# Matching the minimum direct gap of Mg5Te3Se2 (C2/m) to a goal through the thickness of a film with (100) faces

We want to find the thickness of a film with (100) faces at which Mg5Te3Se2 (C2/m) has a minimum direct gap of 2.164 eV, give or take 0.030 eV. To find it, we run r2SCAN calculations in GPAW. The available settings are limited to 4.6, 9.2, 13.7 and 18.3 Å.

The first run, at 4.6 Å, gives 2.289 eV.

The first run already used a setting at one end of the range, and its result came out too high. That leaves only the settings on one side, so the next run uses 9.2 Å, which gives 2.148 eV.

This is close enough to the target, and no further runs are needed.